Target for Ga4As3P (R3m): mean nearest-neighbour distance of 2.4399 Å, tolerance 0.0009 Å. The setting varied is biaxial strain in the (0001) plane. Calculations use PBE in VASP. Only -0.5, 0, +0.5 and +1 % are open for calculation.

Run 1: 0 %, result 2.4464 Å. As stretching a crystal usually moves its atoms apart, a value that is too high calls for a step toward −0.5 %. That run gives 2.4401 Å. Close enough to the target of 2.4399 Å. Search finished.